### The bulk modulus of crystals of space group I-4m2 that contain oxygen and the search for a target value

The question is which of 15 crystals of space group I-4m2 that contain oxygen has a bulk modulus within 5.0 GPa of 235.3 GPa. Calculations with r2SCAN in the unnamed code are made for one candidate after another.

The formation energy of each candidate is known from earlier calculations. The following table lists these values.

```
candidate   formation energy (eV/atom)
Li2ScInO4                       -2.582
LaNbSi2O8                       -3.018
LaNbSiGeO8                      -2.730
Li2LuInO4                       -2.550
ZrHfSi2O8                       -3.438
Ca2CrWO8                        -2.675
ZrGeO4                          -2.634
LaTaSi2O8                       -3.079
HfSi2SnO8                       -2.878
LuNbGe2O8                       -2.527
ZrHfO4                          -3.734
TiSnO4                          -2.520
Lu2VAsO8                        -2.919
Sc2AsPO8                        -2.820
LuNbSi2O8                       -3.160
```

Within crystals of space group I-4m2 that contain oxygen, earlier results show a trend. Those whose formation energy is higher mostly have a bulk modulus that is lower. This trend guides which candidate is taken next.

1. LuNbGe2O8 is calculated first. The result is 206.2 GPa.
2. A result that is too low calls for a lower formation energy. The candidate LaNbSiGeO8 has -2.730 eV/atom. It yields 189.8 GPa.
3. With LaNbSiGeO8, the search moved away from the target despite the rule of thumb. The formation energy is only part of the picture. Since the result is too low, LaTaSi2O8 is chosen next for its lower formation energy of -3.079 eV/atom. It yields 198.0 GPa.
4. Being below the target, this calls for a candidate with a lower formation energy. LuNbSi2O8, at -3.160 eV/atom, gives 220.9 GPa.
5. A result that is too low calls for a lower formation energy. The candidate ZrHfSi2O8 has -3.438 eV/atom. It yields 231.9 GPa.

The target was 235.3 GPa, and this result lies within the tolerance. This crystal is therefore the one that was sought.